**Finding the biaxial strain in the (001) plane at which Ta2O5 (Pmmn) reaches a given band gap**

Our task is to locate the biaxial strain in the (001) plane that brings the band gap of Ta2O5 (Pmmn) to 3.46 eV, within 0.02 eV, by means of HSE06 calculations in VASP 6.6.1. Before these calculations, the structures were relaxed with a different method, r2SCAN. Calculations are available only at the following settings: 0, +1.5, +3 and +4.5 %.

A first calculation at 0 % gives a value of 3.79 eV. The first run was made at the extreme setting, and the value obtained is too high. Only settings on one side remain, so +3 % is taken next. It gives 3.52 eV.

The last step went in the right direction but not far enough, so we go further, to +4.5 %. This gives 3.47 eV. This agrees with the target within the tolerance, and the search concludes.